The target is a lattice parameter a of 5.4857 Å, within 0.0600 Å. The candidates are 16 crystals of space group R32. One candidate at a time is calculated with rev-vdW-DF2 in VASP.

The table gives the known mean atomic mass for every candidate.

| candidate | mean atomic mass (u) |
|---|---|
| B3SbN2 | 30.4 |
| Zn3SeC | 57.4 |
| B3PN2 | 15.2 |
| AlBN2 | 16.5 |
| Zn3CO | 44.8 |
| InBN2 | 38.4 |
| FeB2N3 | 19.9 |
| B6AsN5 | 17.5 |
| Zn3CS | 48.0 |
| B3AsN2 | 22.6 |
| Ni3S2 | 48.0 |
| Ta2NbN3 | 82.8 |
| Ta2WN3 | 98.0 |
| Au5Sn | 183.9 |
| B6PN5 | 13.8 |
| B6SbN5 | 21.4 |

Earlier results for crystals of space group R32 show a trend. Those with a higher mean atomic mass mostly have a larger lattice parameter a. This guides the choice of candidate. The search starts with AlBN2. The result is 4.8664 Å. The value is too low. The search moves to a higher mean atomic mass. For Zn3SeC, with 57.4 u, the result is 6.1144 Å. The last two results, joined by a straight line, suggest a mean atomic mass of about 36.8 u. Among those left, InBN2 (38.4 u) is closest, and it gives 5.1257 Å. If the last two results are joined by a straight line, the target corresponds to a mean atomic mass of roughly 45.3 u. Among those not yet calculated, Zn3CO (44.8 u) is nearest, and the result is 5.4717 Å. This result meets the target of 5.4857 Å. The search ends with this crystal.